The question addressed is at which pressure the maximum atomic spin moment of Cs2TlNiF6 (Fm-3m) comes to 1.02 μB, within 0.01 μB. It is answered with LDA calculations in GPAW. Calculations can be carried out at 0, 5, 10 and 15 GPa and at no other settings.

The search is started at 0 GPa, where 0.91 μB is obtained. The first run was made at one end of the available settings, and its value was too low. Only settings on one side remain, so 10 GPa was run next. It gave 1.00 μB. The change was in the right direction but too small. A further step to 15 GPa is made and gives 1.02 μB. The result is close enough to 1.02 μB, so the search is ended. In total, three runs were made.